Calculations with VASP, using PBE, are employed to determine the pressure at which the band gap of PtS (P4_2/mmc) equals 0.53 eV to within 0.01 eV. Calculations are, however, available only at 0, 2.5, 5, 7.5 and 10 GPa, so the answer must be drawn from these settings alone.

The calculation at 0 GPa returns 0.36 eV.

5 GPa is taken next, because the first run, made at the outermost setting, returned a value that was too low and so left only one direction open. The value at 5 GPa is 0.46 eV.

Taking the last two results to lie on a straight line gives an estimate of about 8.5 GPa, and the run is made at the nearest available setting, 7.5 GPa. It gives 0.49 eV.

A straight line through the last two runs reaches the target at about 10.8 GPa. The nearest available setting is 10 GPa, which gives 0.53 eV.

As this is within the tolerance of the target, the search is complete, having required four runs in all.